The aim is to find the pressure at which the lattice parameter c of MgO (P6_3/mmc) comes to 4.238 Å, within 0.006 Å. Calculations with SevenNet-0 in SevenNet 0.13.0 are used for this. Runs can be carried out at the following settings only: 0, 4, 8, 12 and 16 GPa.

The search begins at 16 GPa, with a result of 4.108 Å. As pressure usually shortens the lattice parameters, and the present result is too low, the setting 8 GPa lies on the appropriate side. Its run gives 4.165 Å.

A straight line through the last two runs reaches the target at about −2.2 GPa. The nearest setting available is 0 GPa, which gives 4.236 Å. The target is 4.238 Å, and this result falls within the tolerance. The search ends after three runs.